## Searching crystals of three elements for a given mean nearest-neighbour distance

Here the aim is to find, among 11 crystals of three elements, one with a mean nearest-neighbour distance of 2.28 Å, within 0.02 Å. The calculations use PET-OMat-S in UPET 0.3.1 and cover one candidate at a time.

The table lists each candidate with its mean atomic mass, which is already known.

```
candidate,structure,mean atomic mass (u)
Zr6C5N,C2/m,51.8
Zn2Ni3Pt,C2/m,83.7
HfNiPb,half-Heusler,148.1
Fe3NiP,Pm-3m,51.4
ZnCdTe2,P-4m2,108.2
Ti3NbCo8,P-4m2,59.0
Ga2Hg3Pt3,Pm,165.8
In3Pd3Sn2,R3m,112.6
MgZnSe2,I-42d,61.9
Ni3SeS,R3,57.4
Sr2SeS,R-3m,71.6
```

Earlier results for crystals of three elements show that those with a higher mean atomic mass mostly have a larger mean nearest-neighbour distance. This guides the choice.

The first candidate is HfNiPb. Its mean nearest-neighbour distance comes out as 2.69 Å.

Since this is too high, Zn2Ni3Pt is chosen next. Its mean atomic mass, 83.7 u, is lower. It gives 2.56 Å.

The value is too high. So the search moves to a lower mean atomic mass. The next candidate is Fe3NiP (51.4 u), which gives 2.24 Å.

A linear estimate from the last two results places the target near a mean atomic mass of 55.4 u. The closest remaining candidate is Ni3SeS (57.4 u). It gives 2.28 Å.

That matches the target. No further crystal needs to be checked.